The minimum direct gap of crystals of two elements: a screening study

This search looks among 9 crystals of two elements for a minimum direct gap of 1.2 eV within 0.2 eV. Candidates are taken one by one, and each is calculated with rev-vdW-DF2 in VASP. Earlier calculations provide the formation energy of all candidates, listed here.

| candidate | formation energy (eV/atom) |
|---|---|
| GaN (wurtzite) | -0.60 |
| PbBr2 (CdI2 type) | -1.14 |
| BN (wurtzite) | -1.35 |
| GeSe (wurtzite) | -0.09 |
| GeF2 (P2_12_12_1) | -2.18 |
| SnS2 (CdI2 type) | -0.51 |
| MgCl2 (R-3m) | -2.07 |
| H2O (I4_1/amd) | -1.03 |
| AlN (wurtzite) | -1.60 |

Among crystals of two elements, a higher formation energy has mostly gone with a smaller minimum direct gap in earlier results. This guides which candidate to try next. First, BN is calculated, with a result of 8.3 eV. Since the result is above the target, the next candidate should have a higher formation energy. We choose GeSe (-0.09 eV/atom), which gives 1.2 eV. That is within the tolerance, so the search ends with this crystal.